At which thickness of a hydrogen-capped film with (11-20) faces does the band gap of SnC (wurtzite) reach 3.13 eV, within 0.05 eV? PBE+D3(BJ) calculations in GPAW answer this. All crystal structures had been relaxed with PBEsol before these calculations. You can run the calculation at 5.3, 7.1, 8.9 and 10.7 Å, but at no other setting.

Starting point: 10.7 Å, giving 2.09 eV. The first run used an end setting of the range and its result was too low, so only settings on one side remain. The next is 7.1 Å, which gives 2.75 eV. The change helped but was not enough. At 5.3 Å, further along, the result is 3.13 eV. The result is close enough to 3.13 eV, and the search ends here.